### Finding the pressure that gives MgF2 (rutile) a target volume per atom

For MgF2 (rutile), find the pressure that gives a volume per atom of 10.837 Å³, to within 0.060 Å³. You compute each setting with PBE in GPAW. You can run the calculation only at 0, 3, 6 and 9 GPa.

The search begins at 0 GPa, which gives 11.348 Å³. The current value is too high. From physics we know that pressure lowers the volume per atom, so 3 GPa is the sensible next choice. It yields 11.014 Å³. That step helps but falls short, so you go on to 9 GPa, which yields 10.470 Å³. The last two runs, joined by a straight line, suggest about 5.0 GPa. The closest available choice is 6 GPa, and it yields 10.723 Å³. The target of 10.837 Å³ lies between the results for 3 GPa and 6 GPa, which are neighbours among the available settings. Neither result falls within the tolerance, so the search ends without a match. The closest is 6 GPa with 10.723 Å³, and linear interpolation puts the target at about 4.8 GPa.

The following table gathers the runs described above, in the order in which they ran.

```
pressure (GPa)  volume per atom (Å³)
0                             11.348
3                             11.014
9                             10.470
6                             10.723
```